### Tuning the c-axis product of resistivity and mean free path of CuSn (NiAs type) by pressure

The aim here is a c-axis product of resistivity and mean free path of 10.066 ×10⁻¹⁶ Ω m² for CuSn (NiAs type), accurate to 0.006 ×10⁻¹⁶ Ω m², and the setting to vary is the pressure. All runs use PBEsol in the unnamed code. It is worth stating the constraint explicitly: the only settings available for runs are 0, 2, 4 and 6 GPa.

The first calculation is done at 4 GPa. It gives 10.106 ×10⁻¹⁶ Ω m². That is too high, and from one run we cannot tell which way to go. So we try 0 GPa as well, which gives 10.043 ×10⁻¹⁶ Ω m². A straight line through the last two runs reaches the target at about 1.5 GPa. The nearest available setting is 2 GPa, and it gives 10.066 ×10⁻¹⁶ Ω m². That lies within the tolerance of the target, so the search ends here.